We look for a crystal among 12 crystals that contain nitrogen whose Young's modulus is 200.57 GPa, to within 10.00 GPa. Each candidate is calculated separately with PET-OMat-S, using UPET. Previous calculations provide the formation energy of all candidates, and we summarise them in the table that follows.

```
candidate	structure	formation energy (eV/atom)
MgGePb2N4	Ama2	0.182
ZrTaNbN3	P3m1	-1.229
Zr5C2N3	C2/m	-1.505
In3P2N	P3m1	-0.002
Sc3Te3N	P-62m	-1.219
Ga5In3N8	P3m1	-0.242
TiNb4CN4	C2/m	-1.040
HfNb4C2N3	R3m	-0.938
Al4GaBN6	P3m1	-1.093
Cu6Br3N	Fm-3m	0.203
TiZnIn2N4	P-6m2	-0.270
YSc2In2N5	I4mm	-0.981
```

For crystals that contain nitrogen, earlier results indicate that the Young's modulus is mostly lower when the formation energy is higher. The next candidate is chosen with this in mind.

The first calculation, for Zr5C2N3, gives 375.26 GPa.

Since we are above the target, we move to a higher formation energy. HfNb4C2N3, at −0.938 eV/atom, gives 333.16 GPa.

The value exceeds the target. A candidate with a higher formation energy is Ga5In3N8 (−0.242 eV/atom), and its result is 201.63 GPa.

Hence this crystal is the one we set out to find, and the search ends.